The strain normal to the plane of ZrPt3Si2Ge2 (Pm) is to be brought to -1.3 %, within 0.3 %, by adjusting the biaxial strain in the (001) plane. All runs use PBE in CP2K 2026.2. Only the settings -2, -1, +1 and +2 % are accessible to the calculations.

Starting at +2 %, the value obtained is -2.6 %.

At this stage the result is too low. It is known that a crystal that is stretched in a plane usually gets thinner across it. The search therefore moves to +1 %, where the value is -1.3 %.

This lies within the tolerance, and the search ends here.